# Biaxial strain in the (0001) plane as a control on the density of Zr3SeS5 (R3)

To determine the biaxial strain in the (0001) plane that gives Zr3SeS5 (R3) a density of 4.03 g/cm³ (within 0.01 g/cm³), I performed calculations with r2SCAN+D3(BJ) in the unnamed code. The available data are limited to the settings -1, -0.5, 0, +0.5 and +1 %.

I started the search at 0 %, where the value comes out as 4.07 g/cm³. It is known that stretching a crystal usually lowers its density. With the current value too high, this points me towards +1 %, where the result is 4.01 g/cm³.

On a linear estimate from the last two runs, the target lies at about +0.67 %. The next run was therefore at +0.5 %, which is as close as the settings allow, and it gives 4.04 g/cm³. That is close enough to 4.03 g/cm³, and the search is complete.